I ran PBE in VASP to find the pressure at which AlGa5Sb6 (P3m1) reaches a density of 5.07 g/cm³. The tolerance was 0.03 g/cm³. Any run would have to use one of 0, 1.5, 3, 4.5 and 6 GPa.

I started at 4.5 GPa. That gives 5.53 g/cm³.

Right now the value is too high. Since pressure raises the density, I moved to 1.5 GPa. The value there is 5.26 g/cm³.

Drawing a straight line through the last two points puts the target near −0.6 GPa. The nearest setting I can use is 0 GPa. It gives 5.08 g/cm³.

That is within the tolerance, so the search stops here.